# A search among crystals of space group C2/c for a prescribed mean nearest-neighbour distance

Among 10 crystals of space group C2/c, a crystal is sought whose mean nearest-neighbour distance equals 1.6434 Å to within 0.0300 Å. Candidates are calculated one after the other with PBE in Quantum ESPRESSO 7.5.

The following table gives the mean atomic mass of every candidate, which is known in advance.

| candidate | mean atomic mass (u) |
|---|---|
| CoP2O6 | 24.1 |
| TiSi2O6 | 22.2 |
| MgZnO2 | 30.4 |
| BaC2 | 53.8 |
| LiAuO2 | 59.0 |
| Li2ZrO3 | 25.5 |
| MgGeO3 | 29.0 |
| LiAuS2 | 67.0 |
| KSbS2 | 56.2 |
| GeO2 | 34.9 |

Among crystals of space group C2/c, a higher mean atomic mass has mostly gone with a larger mean nearest-neighbour distance in earlier results, and the search makes use of this.

1. The search begins with BaC2, which gives 1.8319 Å.
2. Since the value is too high, a candidate with a lower mean atomic mass follows, namely GeO2 with 34.9 u. The calculation gives 1.7525 Å.
3. As the value exceeds the target, the next candidate is chosen with a lower mean atomic mass. This is MgGeO3 (29.0 u), which yields 1.8211 Å.
4. Against the rule of thumb, MgGeO3 lies further from the target than the previous candidate. The mean atomic mass alone therefore does not determine the result, and the search proceeds. Since the value is too high, a candidate with a lower mean atomic mass follows, namely TiSi2O6 with 22.2 u. The calculation gives 1.6583 Å.

This crystal is the one looked for, and no further candidates need to be examined.